We have 11 crystals that contain aluminium. We want one with a mean nearest-neighbour distance of 2.39 Å, give or take 0.03 Å. Each candidate is calculated in turn, using PET-MAD-S 1.6 in UPET 0.3.1.

Each candidate's mean atomic mass is known in advance. The table gives it:

| candidate | structure | mean atomic mass (u) |
|---|---|---|
| AlGa2InSb4 | Ima2 | 96.04 |
| TiAl2Pt | P3m1 | 74.23 |
| Sc3Al2BN6 | P3m1 | 23.64 |
| Al4SbAsP2 | R3m | 45.82 |
| SrAl2GaSi | P-3m1 | 47.88 |
| YAlGaN3 | Cm | 37.94 |
| Al3InAsPN2 | Pm | 41.21 |
| AlGa3As2P2 | P3m1 | 55.99 |
| Al2GaAs2P | P3m1 | 50.75 |
| Al5Ga3As4N4 | Cm | 43.74 |
| Sr4Al3InSn4 | P3m1 | 85.09 |

For crystals that contain aluminium, past results show a trend. When the mean atomic mass is higher, the mean nearest-neighbour distance is mostly larger as well. We let this guide the search.

We begin with Al5Ga3As4N4. Its calculated mean nearest-neighbour distance is 1.97 Å. To bring the value up, the next candidate has a higher mean atomic mass: TiAl2Pt (74.23 u). The result is 2.68 Å. Fit a straight line to the last two points. The target falls at a mean atomic mass of roughly 61.78 u. We pick AlGa3As2P2 (55.99 u), the nearest one left. We get 2.40 Å. We have found the crystal we were looking for. The search is over.